We sought, among 11 crystals that contain niobium, one with a formation energy of -1.1770 eV/atom, within 0.1000 eV/atom. The formation energy was calculated for one candidate at a time, using LDA in VASP 6.6.1.

For each candidate, the table below lists the volume per atom from earlier calculations.

\begin{tabular}{lr}
\hline
candidate & volume per atom (Å³) \\
\hline
Ti2NbVCr2N6 (P-3m1) & 8.93 \\
TiNbFe4 (P6\_3mc) & 11.74 \\
TaNbAl6 (C2/m) & 15.32 \\
NbAlN2 (P-3m1) & 9.35 \\
K2TaNbO6 (Fm-3m) & 12.42 \\
Nb3Cr2N5 (P-6m2) & 9.45 \\
TaNb (Cmmm) & 17.23 \\
NbMo7 (C2/m) & 15.35 \\
ZrNbO4 (P2\_1) & 10.93 \\
HfNb2CN2 (I4/mmm) & 10.83 \\
NbRuW2O8 (Cmmm) & 10.91 \\
\hline
\end{tabular}

The choice of the next candidate was based on earlier results for crystals that contain niobium, in which a larger volume per atom mostly accompanies a higher formation energy.

With TiNbFe4 as the first candidate, the formation energy is -0.3735 eV/atom. Next, Nb3Cr2N5 was chosen for its smaller volume per atom of 9.45 Å³, since the previous value was too high. It yields -1.2084 eV/atom. After two runs, Nb3Cr2N5 gives -1.2084 eV/atom, which meets the target of -1.1770 eV/atom.